Crystals that contain boron screened for a target band gap

The task is to find, among 12 crystals that contain boron, one whose band gap equals 1.143 eV within 0.200 eV. Calculations with HSEsol in the unnamed code are done one candidate at a time. A prior relaxation with rVV10 provided the crystal structures.

Each candidate is listed with its mean atomic mass, which is known beforehand.

| candidate | structure | mean atomic mass (u) |
|---|---|---|
| BP | P6_3/mmc | 20.9 |
| InB2N3 | C2/m | 29.7 |
| AlBP2 | P-6m2 | 24.9 |
| GaB3P2N2 | Pmm2 | 24.0 |
| InB5N6 | P-6m2 | 21.1 |
| AlB5N6 | P-6m2 | 13.8 |
| Al2B2PN3 | P-6m2 | 18.6 |
| GaB3As2N2 | Pmm2 | 35.0 |
| AlB2N3 | C2/m | 15.1 |
| GaB3Sb2N2 | Pmm2 | 46.7 |
| Al2B2AsN3 | P-6m2 | 24.1 |
| AlBAs2 | P3m1 | 46.9 |

We draw on earlier results for crystals that contain boron. In these, a higher mean atomic mass usually comes with a smaller band gap. The search is guided accordingly.

A first calculation, for GaB3As2N2, gives a band gap of 0.716 eV.

This is too low. The next candidate should have a lower mean atomic mass. We take AlBP2, with a mean atomic mass of 24.9 u. It gives 1.463 eV.

Drawing a straight line through the last two points, we expect the target at a mean atomic mass of roughly 29.2 u. We take InB2N3 (29.7 u), the nearest remaining. The result is 1.149 eV.

This crystal meets the requirement, and the search ends.